## The isotropic strain at which BaZrO3 (cubic perovskite) reaches a given band gap

The runs below search for the isotropic strain that gives BaZrO3 (cubic perovskite) a band gap of 3.21 eV, allowing 0.01 eV either way. They were done with PBEsol in the unnamed code. Calculations exist at -3, -2.4, -1.8, -1.2, -0.6 and 0 %. Settings in between were not run.

The search starts at 0 %, where the result is 3.17 eV. The first run used a setting at one end of the available range, and its value came out too low. Only settings on one side of it remain, so the next run uses -1.2 %. It gives 3.25 eV. A straight line through the last two runs reaches the target at about -0.60 %. The nearest available setting is -0.6 %, which gives 3.21 eV. The result is within the tolerance, so the search stops here.